Target: a mean nearest-neighbour distance of 2.3424 Å for Ni2Pd2Si3Ge (Pm), within 0.0006 Å. The strain along [001] under uniaxial stress is varied in MACE-MPA-0 runs with MACE. We can run at -1.5, -0.75, 0, +0.75 and +1.5 % only.

Starting at 0 % gives 2.3483 Å.

The value so far is too high. Since stretching a crystal usually moves its atoms apart, the next run uses -1.5 %, which gives 2.3427 Å. The result is within tolerance, which ends the search after two runs.